Choosing the number of layers at which GeS (Pnma) attains a required band gap

This section looks for the number of layers at which the band gap of GeS (Pnma) comes to 1.775 eV (to within 0.030 eV). The calculations use HSE03 in VASP. The geometries were not relaxed with the method used here but beforehand with rev-vdW-DF2. Runs are possible at 1, 2, 3 and 5 layers and at no other settings.

At 2 layers, the starting point, the result is 1.932 eV. The result exceeds the target, but it does not tell us which way to go. A second run at 1 layer gives 2.160 eV. The last step led away from the target, so we change direction and run at 3 layers. The result is 1.792 eV. The result falls within the tolerance, so no further runs are needed. In all, three runs were made.